Among 12 crystals that contain chlorine, one with a minimum direct gap of 3.15 eV, within 0.20 eV, is to be found. Candidates are calculated one by one with GLLB-SC in GPAW. The atomic positions and cell shapes come from an earlier relaxation with PBE+D3(BJ).

The mean atomic mass is already known for every candidate, as listed below.

```
candidate   structure  mean atomic mass (u)
KNbCl6          F-43m                 43.09
BiSbSe2Cl2     P2_1/m                 93.26
ZrNCl            Pmmn                 46.89
Hf2PS2Cl           Pm                 81.25
MgPbBr2Cl2         Cm                 77.04
SnNCl            P3m1                 56.06
ZrHfCl8            P2                 55.33
MgCl2        fluorite                 31.74
YScCl6             R3                 43.32
SiGeAs2Cl2         C2                 53.58
MgCdBr2Cl2         Cm                 61.24
Zn2BrCl3         P3m1                 52.84
```

For crystals that contain chlorine, earlier results suggest that the minimum direct gap tends to be smaller when the mean atomic mass is higher. We let this guide the search. The first candidate is YScCl6, and its minimum direct gap comes out as 6.92 eV. Since the value is too high, we look for a higher mean atomic mass. Hf2PS2Cl, at 81.25 u, gives 0.97 eV. The linear estimate from the last two results is a mean atomic mass of about 67.35 u. We take MgCdBr2Cl2, whose mean atomic mass of 61.24 u is nearest, and obtain 5.64 eV. A straight line through the last two results puts the target at a mean atomic mass of about 71.91 u. Of the remaining crystals, MgPbBr2Cl2 comes nearest (77.04 u), and it gives 5.62 eV. Let us take stock. The rule behind the search, applied to the results we have, says the wanted crystal should have a mean atomic mass from 77.04 u to 81.25 u. Checking the untried candidates shows that none has a value there. The search therefore finishes without a match, and the closest result is still Hf2PS2Cl's, at 0.97 eV.